Strain along a shortest lattice vector under uniaxial stress and the band gap of V2O5 (single layer)

The task is to find the strain along a shortest lattice vector under uniaxial stress that brings the band gap of V2O5 (single layer) to 2.07 eV. A deviation of up to 0.01 eV is accepted. We use PBE in VASP. Only the settings -1.2, 0, +1.2 and +2.4 % are available for runs.

At -1.2 %, the first run yields 2.14 eV. The search started from an extreme setting. That run gave a value that was too high. All remaining settings therefore lie on one side. The next choice was +1.2 %, which gave 2.02 eV. A linear estimate from the last two runs points to about +0.2 %. We run the closest setting, 0 %, and get 2.08 eV. The value falls within the tolerance. The search took three runs in all.